Calculations with r2SCAN in VASP were used to determine the biaxial strain in the (001) plane for which Ge (P4_32_12) reaches a volume per atom of 20.75 Å³, within 0.02 Å³. Calculations are available only at -0.5, 0, +0.5 and +1 %, so the answer is limited to these settings.

The first run, at 0 %, gives 20.87 Å³.

The value so far is too high, and since stretching a crystal usually gives it more volume, the next run moved to -0.5 %, which gave 20.75 Å³.

This lies within the tolerance around the target of 20.75 Å³, so the search ends after two runs.